The task is to find the pressure that brings the mean nearest-neighbour distance of Ti2CS2 (I4/mmm) to 2.201 Å, within 0.001 Å, with PBE+D3(BJ) calculations in the unnamed code. Calculations are available only at 0, 2, 4, 6 and 8 GPa.

A first calculation at 4 GPa gives 2.213 Å. The value so far is too high. Since pressure usually brings the atoms closer together, the next setting is 6 GPa, which gives 2.207 Å.

A straight line through the last two runs reaches the target at about 8.0 GPa. The nearest available setting, 8 GPa, gives 2.201 Å. The result meets the target of 2.201 Å within the tolerance, so the search stops here.